Here it is shown how one of 10 crystals with the half-Heusler structure can be found with a minimum optical phonon frequency within 5 cm⁻¹ of 279 cm⁻¹. Each calculation is made with PBEsol in VASP 6.6.1 and covers a single candidate.

Earlier calculations have provided the bulk modulus of all candidates. They are collected in the following table.

```
candidate,bulk modulus (GPa)
VNiSi,183.85
LiInSn,39.17
NbCoSb,174.52
ScAuGe,109.20
CoSiGe,156.13
ZrPtSi,168.89
MgAgBi,59.53
HfRuSi,167.19
LaPtSb,96.75
AlCuGe,92.01
```

Among crystals with the half-Heusler structure, a higher bulk modulus has mostly been found together with a higher minimum optical phonon frequency in earlier results. The search is guided by this rule. To begin with, the minimum optical phonon frequency of NbCoSb is calculated. It is 199 cm⁻¹. This result is too low, so a crystal with a higher bulk modulus is chosen next: VNiSi, whose bulk modulus is 183.85 GPa. It gives 282 cm⁻¹. This crystal is therefore the one that was looked for, and the search is complete.